Looking for a band gap of 1.3 eV within 0.1 eV among 12 crystals of space group P1 that contain phosphorus, calculating one candidate at a time with PBEsol in the unnamed code. Here is the mean atomic mass for every candidate, known before the search:

<table>
<tr><th>candidate</th><th>mean atomic mass (u)</th></tr>
<tr><td>B3PC6N2</td><td>14</td></tr>
<tr><td>B3P2C6N</td><td>15</td></tr>
<tr><td>MnIrB2P2</td><td>55</td></tr>
<tr><td>Al2In4SbAs4P</td><td>80</td></tr>
<tr><td>Cd2SiGeAsP3</td><td>62</td></tr>
<tr><td>AlGaIn4As4P2</td><td>76</td></tr>
<tr><td>Al2GaSbAsP</td><td>59</td></tr>
<tr><td>AlGaIn2AsP3</td><td>62</td></tr>
<tr><td>Ni4BiAs3P4</td><td>66</td></tr>
<tr><td>PtSn3P2</td><td>102</td></tr>
<tr><td>Al2GaIn3As4P2</td><td>69</td></tr>
<tr><td>Al3Ga2In3As2P6</td><td>56</td></tr>
</table>

For crystals of space group P1 that contain phosphorus, past results show mean atomic mass and band gap mostly moving in opposite directions: a higher mean atomic mass, a smaller band gap. That steers the search.

We started with PtSn3P2. Its band gap comes out at 0.0 eV. Below target. Next is MnIrB2P2, with a lower mean atomic mass (55 u). Result: 0.0 eV. Too low, so we chose B3PC6N2, with a lower mean atomic mass of 14 u. It gives 1.6 eV. Going by a linear estimate, the target sits at a mean atomic mass of about 22 u. We ran B3P2C6N (15 u), the closest left, and got 1.5 eV. After four runs, the search ends without a suitable crystal. By the guiding rule and what we've computed, its mean atomic mass should lie between 15 u and 55 u. No untried candidate does. The best we got was 1.5 eV, for B3P2C6N.